This search goes through 12 crystals of space group R3m looking for a density of 4.66 g/cm³ (tolerance 0.10 g/cm³). Each candidate is calculated on its own, using PBEsol in VASP 6.6.1.

We already have the mean atomic mass for all candidates, listed here:

```
candidate     mean atomic mass (u)
Co2Ni2PtSi10                 47.41
Si4Ge4SnC                    53.36
SiGe3                        61.49
Zn5Se4S                      67.48
Ga4In3P7                     60.01
Al4GaSbAs4                   59.91
Al4As3P                      45.46
MgPbAsP                      84.35
AlIn6Sb7                    112.02
Mg4Se3O                      43.77
MgAu2Sn2Pb                  143.81
Zn2PI                        72.16
```

In earlier results for crystals of space group R3m, those with a higher mean atomic mass mostly showed a higher density. So we lean on the mean atomic mass when choosing.

First candidate: Al4As3P, with a density of 3.39 g/cm³.

Below target. Next is Zn5Se4S, with a higher mean atomic mass (67.48 u). Result: 5.15 g/cm³.

Drawing a straight line through the two latest points suggests a mean atomic mass near 61.35 u. So next is SiGe3 (61.49 u): 4.65 g/cm³.

That matches 4.66 g/cm³ within the tolerance, so this is our crystal.